# Search over strain along [110] under uniaxial stress for a specified density of TiNbPb2O6 (P4/mmm)

Using MACE-MPA-0 in MACE 0.3.16, runs on TiNbPb2O6 (P4/mmm) are made at several values of strain along [110] under uniaxial stress until the density comes to 8.082 g/cm³, within 0.004 g/cm³. No settings other than 0, +1, +2 and +3 % could be computed in this series.

A first calculation was made at 0 %. It gave 8.136 g/cm³. The present result is too high, and because stretching a crystal usually lowers its density, the appropriate side of the range is clear. The next run, at +1 %, returned 8.110 g/cm³.

The last two results, joined by a straight line, indicate roughly +2.1 %. At +2 %, the closest setting, the result was 8.082 g/cm³. The result agrees with the target of 8.082 g/cm³ within the tolerance, so no further runs are needed. The search took three runs.